This search looks for the biaxial strain in the (001) plane that brings the volume per atom of NaCoCl3 (Cmcm) to 18.950 Å³. A deviation of up to 0.030 Å³ is accepted. All runs use PBEsol in VASP 6.6.1. Only the settings -0.8, 0, +0.8 and +1.6 % were available for the runs.

At +0.8 %, the calculation yields 19.361 Å³.
The result so far is too high. It is known that stretching a crystal usually gives it more volume. The next run therefore uses 0 %. It gives 19.127 Å³.
By a linear estimate, the target lies at roughly -0.61 %. The run is made at -0.8 %, the nearest available setting. It returns 18.936 Å³.
The result falls within the tolerance. In total, the search took three runs.